InFe2O4 (R-3m): setting the mean nearest-neighbour distance by changing the biaxial strain in the (0001) plane

At which biaxial strain in the (0001) plane does the mean nearest-neighbour distance of InFe2O4 (R-3m) reach 2.0077 Å, within 0.0020 Å? Calculations with PET-OMat-S in UPET answer this. Only the values -3, -1.5, 0, +1.5 and +3 % can be sampled in the calculations.

The search begins at 0 %, which gives 2.0304 Å. The value is too high at this point. We moved to -3 %, since stretching a crystal usually moves its atoms apart. The new value is 2.0076 Å. This is within the tolerance of the target. The search ends here. Between the runs, an interpolation puts the exact value of 2.0077 Å at about -2.99 %.